For Si3Ge3N8 (P-6), the biaxial strain in the (0001) plane that gives a minimum direct gap of 4.40 eV, within 0.02 eV, is sought with HSE06@PBE calculations in GPAW 26.7.0. The structures used here were relaxed with PBE in advance. Available settings for runs: 0, +0.5, +1 and +1.5 %, and none in between.

At 0 %, the result is 4.51 eV. The first run used the extreme setting and gave a value that is too high, so only settings on one side remain. The next is +1 %, which gives 4.26 eV.

A straight line through the last two runs reaches the target at about +0.44 %. The nearest available setting, +0.5 %, gives 4.39 eV. That meets the target of 4.40 eV within tolerance. The search stops here, after three runs.